## Search among crystals that contain tantalum for a crystal with a prescribed Drude plasma energy

The search concerned 10 crystals that contain tantalum. A Drude plasma energy of 4.64 eV, with a tolerance of 0.10 eV, was to be found, and the candidates were calculated one at a time at the PBEsol level with GPAW 26.7.0.

The table below gives the Fermi velocity of each candidate, as obtained in earlier calculations.

```
candidate,structure,mean Fermi velocity (×10⁵ m/s)
TaWN2,Imm2,5.64
TaSiC2,R3m,3.72
TaMoAsC,P3m1,3.11
TaW2,I4/mmm,8.12
TaRh,P4/mmm,6.20
TaSiC2,P-4m2,4.16
TaNbW2,F-43m,7.13
TiTaCN,Pmm2,2.62
ZrTaCN,R3m,7.67
Ta2W,I4/mmm,5.36
```

In earlier results for crystals that contain tantalum, candidates with a higher Fermi velocity mostly showed a higher Drude plasma energy as well. The search is directed accordingly.

The search was started with Ta2W. Its Drude plasma energy was found to be 7.27 eV. A result above the target was obtained, so TaMoAsC was selected, having a lower Fermi velocity of 3.11 ×10⁵ m/s. The calculation gave 3.00 eV. Drawing a straight line through the previous two results pointed to a Fermi velocity of about 3.97 ×10⁵ m/s. Among those left, TaSiC2 (P-4m2) (4.16 ×10⁵ m/s) was closest. Its result was 4.67 eV. The target of 4.64 eV is thus met within the tolerance, and the search is concluded after three runs.